**Biaxial strain in the (010) plane and the volume per atom of SiGe4 (Imma)**

Question: at which biaxial strain in the (010) plane does the volume per atom of SiGe4 (Imma) reach 21.9 Å³, within 0.1 Å³? Calculations with PET-MAD-S 1.6 in UPET answer it. The set of possible settings is fixed. It consists of -2.25, -1.5, -0.75 and 0 %.

At 0 %, the first run gives 22.3 Å³.

Because stretching a crystal usually gives it more volume and the current value is too high, the next setting to try is -1.5 %. This yields 21.9 Å³.

The target was 21.9 Å³. This result is within the tolerance, so the search ends.